Searching among crystals of three elements for a given minimum direct gap

With r2SCAN in GPAW 26.7.0, the minimum direct gap of 11 crystals of three elements is calculated in turn to find one within 0.1 eV of 3.5 eV. All structures had first been relaxed, using PBEsol. Each candidate comes with a known mean atomic mass, listed below.

```
candidate        mean atomic mass (u)
Si5GeN8 (F-43m)                    23
K4CdP2 (R-3m)                      47
Si3CO8 (C2)                        19
MgZnO2 (P-6m2)                     30
TiSnC2 (P-4m2)                     48
GaInP2 (P3m1)                      62
Ag3SbS3 (R3c)                      77
MgGeN2 (P3m1)                      31
SiSnC2 (P-4m2)                     43
RbYO2 (R-3m)                       52
Ga2InP3 (Imm2)                     58
```

The choice is guided by earlier results for crystals of three elements: where the mean atomic mass is higher, values of minimum direct gap are mostly lower. The search starts with GaInP2: 1.1 eV. That is too low, so a crystal with a lower mean atomic mass comes next: SiSnC2, with 43 u. It gives 2.4 eV. A linear estimate from the last two results points to a mean atomic mass of about 27 u. The nearest remaining candidate is MgZnO2, at 30 u, which gives 2.6 eV. Too low. Moving to a lower mean atomic mass, the next candidate is Si5GeN8 (23 u), which yields 4.1 eV. For a target of 3.5 eV, the search rule and the results so far narrow the mean atomic mass to between 23 u and 30 u. No untried candidate lies in this interval, so the search stops here. The closest result remains 4.1 eV, for Si5GeN8.